## Finding the biaxial strain in the (0001) plane that gives SbI3 (R-3) a chosen band gap

Runs with r2SCAN+D3(BJ) in VASP 6.6.1 are used to find the biaxial strain in the (0001) plane that brings the band gap of SbI3 (R-3) to 2.202 eV, within 0.004 eV. All structures had first been relaxed, using PBE+D3(BJ). The choice is limited to 0, +1, +2 and +3 %, since runs are possible only there.

The first run, at +2 %, gives 2.177 eV. Too low, but a single run gives no direction. A second run at 0 % gives 2.238 eV. A straight line through the last two runs reaches the target at about +1.2 %. The nearest available setting, +1 %, gives 2.204 eV. The search therefore ends, since the result is within the tolerance.